Which of 14 crystals of three elements has a maximum zone-centre phonon frequency without LO shift of 715.84 cm⁻¹, within 20.00 cm⁻¹? We calculate the maximum zone-centre phonon frequency without LO shift with SevenNet-0 in SevenNet, one candidate at a time.

Earlier calculations provide the following values of the bulk modulus for the candidates.

\begin{tabular}{lrr}
\hline
candidate & structure & bulk modulus (GPa) \\
\hline
NaAg4P2 & R-3m & 51.5 \\
NbSi6C7 & R3m & 204.7 \\
CaMnS2 & R3m & 43.5 \\
Al2GaNi2 & P3m1 & 131.6 \\
Ta2CrC3 & Immm & 295.8 \\
Al2RhIr & P4/mmm & 218.2 \\
La2SiGe & Amm2 & 60.6 \\
Mg6TeSe5 & P3m1 & 42.9 \\
KCdF3 & cubic perovskite & 53.4 \\
ZnSiO3 & R32 & 193.0 \\
ZrTiSi2 & Pmn2\_1 & 137.9 \\
WMo2N3 & C2/m & 364.0 \\
ZnBeS2 & I-42d & 76.0 \\
Zr2CO & P6\_3/mmc & 195.1 \\
\hline
\end{tabular}

Earlier results for crystals of three elements show that those with a higher bulk modulus mostly have a higher maximum zone-centre phonon frequency without LO shift, and this guides the choice of the next candidate. The search starts with Al2RhIr, whose maximum zone-centre phonon frequency without LO shift comes out as 390.16 cm⁻¹. Since the value is too low, we choose WMo2N3, with a higher bulk modulus of 364.0 GPa. The calculation gives 705.24 cm⁻¹. This value meets the target of 715.84 cm⁻¹, so the search has found its crystal.